Using rVV10 in the unnamed plane-wave code, the strain along [0001] under uniaxial stress is varied until the volume per atom of Sb2TeSe2 (R-3m) lies within 0.03 Å³ of 29.90 Å³. The available settings were limited to -2, -1, 0, +1 and +2 %.

At 0 %, the first run yields 30.02 Å³. So far the result is too high, and because stretching a crystal usually gives it more volume, the search moves to -2 %. There the calculation gives 29.75 Å³. A straight line through the last two runs reaches the target at about -0.9 %. The nearest available setting is -1 %, which gives 29.88 Å³. This is within the tolerance, and the search ends after three runs.